Target: a mean nearest-neighbour distance of 2.0906 Å for TaAgO3 (cubic perovskite), within 0.0020 Å. Setting varied: biaxial strain in the (001) plane. Method: LDA in SIESTA 5.4.2. Values are available at -3, -2, -1 and 0 %. Other settings have no entries.

The first run, at 0 %, gives 2.1203 Å. The last value was too high. It is known that stretching a crystal usually moves its atoms apart. The next run therefore uses −2 %, and the result is 2.0896 Å.

This matches the target of 2.0906 Å within the tolerance. The search stops after two runs. By interpolation between the runs, the value 2.0906 Å lies at about −1.93 %.